**Tuning the mean nearest-neighbour distance of LuNbSiGeO8 (I-4m2) through the pressure**

The target for LuNbSiGeO8 (I-4m2) is a mean nearest-neighbour distance of 1.774 Å, within 0.001 Å. The setting to find is the pressure, and rVV10 calculations in the unnamed code are used for it. Only a fixed set of settings can be run here: 0, 2, 4 and 8 GPa.

The search begins at 0 GPa, with a result of 1.780 Å. We are too high at the moment. Since pressure usually brings the atoms closer together, 2 GPa is the sensible next step. It comes out at 1.774 Å. With 1.774 Å at 2 GPa, the target is met after two runs.